The task: find the biaxial strain in the (001) plane at which SiSe2 (Ibam) has a band gap of 2.69 eV, give or take 0.01 eV. Calculations with HSE06@PBE, run in GPAW, will answer it. As a preparation step, all crystal structures were relaxed with r2SCAN+D3(BJ). Keep in mind that runs can only be done at the following settings: -1.5, -0.75, 0, +0.75 and +1.5 %.

The first calculation, at 0 %, gives 2.60 eV. That is too low. With only one run, we do not yet know which way to go, so a second run is made at +0.75 %. It gives 2.65 eV. A straight line through the last two runs reaches the target at about +1.35 %. The nearest available setting is +1.5 %, which gives 2.70 eV. That is within the tolerance of the target, so the search is finished.

The table below lists every run described above, in the order in which it was made.

```
strain (%)  band gap (eV)
0                    2.60
0.75                 2.65
1.5                  2.70
```